## Picking from crystals of space group P-6m2 that contain oxygen the crystal closest to a target density of states near the Fermi level

Which of these 13 crystals of space group P-6m2 that contain oxygen has a density of states near the Fermi level of 0.287 states/eV per atom, within 0.030 states/eV per atom? We find out by calculating one candidate after another with PBEsol in VASP. For every candidate, the mean nearest-neighbour distance is available from earlier calculations. They are listed below.

```json
[
  {"candidate": "Sc2WN2O2", "mean nearest-neighbour distance (Å)": 2.09},
  {"candidate": "Nb4As2O", "mean nearest-neighbour distance (Å)": 2.30},
  {"candidate": "Li2HfMoO4", "mean nearest-neighbour distance (Å)": 2.07},
  {"candidate": "Nb4N2O", "mean nearest-neighbour distance (Å)": 2.13},
  {"candidate": "Lu2MoN2O2", "mean nearest-neighbour distance (Å)": 2.13},
  {"candidate": "Li2NbCuO4", "mean nearest-neighbour distance (Å)": 1.96},
  {"candidate": "Li2TaAgO4", "mean nearest-neighbour distance (Å)": 2.00},
  {"candidate": "MnGa2PbO6", "mean nearest-neighbour distance (Å)": 2.02},
  {"candidate": "SrIr2PbO6", "mean nearest-neighbour distance (Å)": 2.17},
  {"candidate": "Nb4P2O", "mean nearest-neighbour distance (Å)": 2.26},
  {"candidate": "V4P2O", "mean nearest-neighbour distance (Å)": 2.09},
  {"candidate": "Ga2NiSnO6", "mean nearest-neighbour distance (Å)": 1.96},
  {"candidate": "Ru2SiO", "mean nearest-neighbour distance (Å)": 2.30}
]
```

In earlier results for crystals of space group P-6m2 that contain oxygen, mean nearest-neighbour distance and density of states near the Fermi level mostly rise together: a larger mean nearest-neighbour distance, a higher density of states near the Fermi level. That tells us where to look.

The first crystal calculated is V4P2O. Result: 1.170 states/eV per atom. Too high, so we go to a smaller mean nearest-neighbour distance: Li2NbCuO4 (1.96 Å), which gives 0.269 states/eV per atom. That settles it. This crystal is the one looked for.